At which strain along [11-20] under uniaxial stress does the uniaxial stress of Li (hcp) come to 0.15 GPa, within 0.02 GPa? I settle this with optB88-vdW calculations in SIESTA. The protocol allows runs at -2, -1, +1 and +2 % and at no other settings.

Run 1 is at -1 %. It gives -0.12 GPa. The result so far is too low. Since more stretching needs more tensile stress, I move to +1 %, which gives 0.10 GPa. I continue further in the same direction, to +2 %. The result is 0.15 GPa. That meets the target of 0.15 GPa within the tolerance, and the search ends after three runs.